Screening crystals that contain niobium for a target volume per atom

I looked for a volume per atom of 13.8 Å³, within 0.2 Å³, among 9 crystals that contain niobium. Each candidate was calculated in turn, using r2SCAN in GPAW 26.7.0. The mean atomic mass is already known for every candidate. Here it is:

```
candidate         mean atomic mass (u)
Nb3Au2 (I4/mmm)                 134.53
Nb3AlPtMo3 (R3)                  98.58
TaNb2N3 (P-62m)                  68.13
Ba2YNbO6 (Fm-3m)                 55.25
NbV4Si3 (I4/mcm)                 47.62
YNbCoAu (Amm2)                  109.43
TaNb2SbO10 (Pm)                  46.32
NbS (P6_3/mmc)                   62.48
Nb6AlPb (Pm-3)                   98.95
```

Earlier results for crystals that contain niobium show that those with a higher mean atomic mass mostly have a larger volume per atom. I used that to pick the next candidate.

The first candidate was NbS. Its volume per atom came out at 18.8 Å³. The value was too high, so the next candidate needed a lower mean atomic mass. TaNb2SbO10 has 46.32 u. Its result was 13.7 Å³. This one fits, so I stopped here.